Target: a mean nearest-neighbour distance of 1.74 Å, within 0.04 Å, from a pool of 13 crystals of four elements. Each run covers one candidate, using PBE in VASP 6.6.1.

Known values of mean atomic mass for all candidates:

```
candidate           mean atomic mass (u)
Cs4NbTlBr12 (R-3m)                    99
SrCdTeO (Cmcm)                        86
AlAgPtRu2 (I4mm)                     106
LaScTa2O8 (I-4)                       56
Sr2LaTaAs4 (C2/m)                     99
HfCd2SnO6 (I4/m)                      62
NbInSn2O6 (Amm2)                      54
CaZrAl2O6 (I-42m)                     28
In2B3P2N3 (Cm)                        37
Ga6BiSbAs4 (P-4m2)                    87
Ta2Mo4CN5 (P3m1)                      69
YTaGe2O8 (I-4m2)                      45
ScVIr6B (F-43m)                      140
```

Guiding the search is a trend seen earlier in crystals of four elements, whose members with a higher mean atomic mass mostly show a larger mean nearest-neighbour distance.

We start with Ta2Mo4CN5, which gives 2.19 Å. The value lies above the target. Next is In2B3P2N3, whose mean atomic mass of 37 u is lower, and it gives 1.77 Å. That matches the target of 1.74 Å, and the search among crystals stops here.